### A crystal with a chosen Young's modulus from among crystals that contain indium

We search 12 crystals that contain indium for one with a Young's modulus of 64.47 GPa (to within 3.00 GPa), calculating candidates one by one with PET-OMAD-S in UPET.

We start from the formation energy of the candidates, as found in earlier calculations.

```
candidate      structure  formation energy (eV/atom)
Lu2In3Sn3           Pmm2                      -0.413
AlGa3InP5            R3m                      -0.374
Sc6AlInN8          P-42m                      -1.453
Al6Ga4InBSb12         Cm                      -0.045
InP              WC type                       0.137
AlIn5Sb4As2           Cm                      -0.114
AlGaInN3              Cc                      -0.700
Al3InAs3P           Pmm2                      -0.387
Al3InAs4           P-43m                      -0.363
Al2Ga2InAs5         Imm2                      -0.326
Al4GaInP6             Cm                      -0.473
Al7In             P4/mmm                       0.073
```

Since earlier results for crystals that contain indium mostly pair a higher formation energy with a lower Young's modulus, we choose candidates accordingly. We start with AlGaInN3, which gives 219.63 GPa. The result is above the target. Next is Al7In, with a higher formation energy of 0.073 eV/atom, giving 64.21 GPa. The search ends here, since this crystal is the one that matches 64.47 GPa.